The question is at which biaxial strain in the (001) plane the strain normal to the plane of Si2Ge (I-4m2) comes to 0.698 %, within 0.070 %. It was answered by calculations with SCAN using GPAW 26.7.0. No settings other than -1, -0.5, +0.5 and +1 % can be used in the calculations.

Initially, a value of 0.363 % was obtained at -0.5 %. Because a crystal that is stretched in a plane usually gets thinner across it, a value that is too low indicates on which side the next setting should lie. Accordingly, -1 % was tried, with a result of 0.730 %. The value agrees with the target of 0.698 % within the tolerance, and the search was therefore stopped after two runs. By interpolation between the runs, a value of exactly 0.698 % would be reached at about -0.956 %.